### Adjusting the longitudinal speed of sound of Na2O (antifluorite) by varying the pressure

The task is to find the pressure at which Na2O (antifluorite) has a longitudinal speed of sound of 6.7 km/s, allowing a deviation of 0.1 km/s. To do so, we perform calculations with PBEsol in VASP 6.6.1. The calculations can be carried out only at the following settings: 0, 2.5, 5 and 7.5 GPa.

The first run, at 0 GPa, gives 6.1 km/s. With the first run at an end of the range and its result too low, the remaining candidates lie on one side. 2.5 GPa is run next and gives 6.5 km/s. The last step went in the right direction but not far enough, so we go further, to 5 GPa. This gives 6.7 km/s. The result meets the target of 6.7 km/s within the tolerance, and no further runs are needed.